This search goes through 9 crystals of space group Cm for a maximum zone-centre phonon frequency without LO shift of 404.8 cm⁻¹, within 20.0 cm⁻¹. PET-OMat-S calculations in UPET treat one candidate at a time. Each candidate's mean atomic mass, known beforehand, is given below.

\begin{tabular}{lr}
\hline
candidate & mean atomic mass (u) \\
\hline
NbSiSnC & 62.93 \\
TaNb3C2N2 & 63.96 \\
Sc4Al3N7 & 25.63 \\
Hf4TeSe2S5 & 96.65 \\
ZnCu2SnSe3S & 72.52 \\
SnC7 & 25.35 \\
VW4Si7Ge3 & 80.05 \\
NbAsI & 98.24 \\
Ti2Pt2SeS7 & 65.77 \\
\hline
\end{tabular}

Among crystals of space group Cm, a higher mean atomic mass has mostly gone with a lower maximum zone-centre phonon frequency without LO shift in earlier results. The choice follows this trend.

For TaNb3C2N2, the first candidate, the maximum zone-centre phonon frequency without LO shift comes out as 691.5 cm⁻¹. That is too high, so the next candidate has a higher mean atomic mass: VW4Si7Ge3, at 80.05 u. It gives 397.7 cm⁻¹. This is the crystal that was looked for, so the search ends.